# A search over strain along [001] under uniaxial stress for a given uniaxial stress in V6SiGe (Pm-3)

The aim here is a uniaxial stress of 0.6 GPa for V6SiGe (Pm-3), accurate to 0.1 GPa, and the setting to vary is the strain along [001] under uniaxial stress. All runs use PET-OMat-S in UPET. The calculations are limited to a fixed set of settings, namely -1, -0.5, +0.5 and +1 %, and no values in between are available.

The first calculation is done at -0.5 %. It gives -0.8 GPa. The value so far is too low. Since more stretching needs more tensile stress, the next setting should lie on the side this indicates, and so we take +1 %, which gives 1.3 GPa. From a linear estimate based on the last two runs, the target should lie near +0.50 %. The run at +0.5 %, as close as the settings allow, gives 0.6 GPa. That lies within the tolerance of the target, so the search ends here.